This run series determines the pressure at which the mean nearest-neighbour distance of Ti3VO8 (P-4m2) reaches 1.9308 Å, within 0.0010 Å. Each run is a PET-OMat-S calculation in UPET 0.3.1. Calculations are restricted to the settings 0, 2.5, 5 and 7.5 GPa.

Run one uses 0 GPa. It yields 1.9465 Å.

The current value is too high. It is known that pressure usually brings the atoms closer together. The search therefore moves to 5 GPa, which gives 1.9312 Å.

The target of 1.9308 Å is reached within the tolerance. The search stops after two runs.